To find the biaxial strain in the (11-20) plane at which Cu (hcp) has a minimum optical phonon frequency of 89 cm⁻¹ (within 1 cm⁻¹), calculations were run with PBEsol using VASP 6.6.1. Within this data set, results can only be looked up at 0, +1, +2 and +3 %.

At 0 %, the first calculation gives 108 cm⁻¹.

The first run used a setting at one end of the available range, and its value came out too high. Only settings on one side of it remain, so the next run uses +2 %. It gives 89 cm⁻¹.

This meets the target of 89 cm⁻¹ within the tolerance. The search took two runs in total.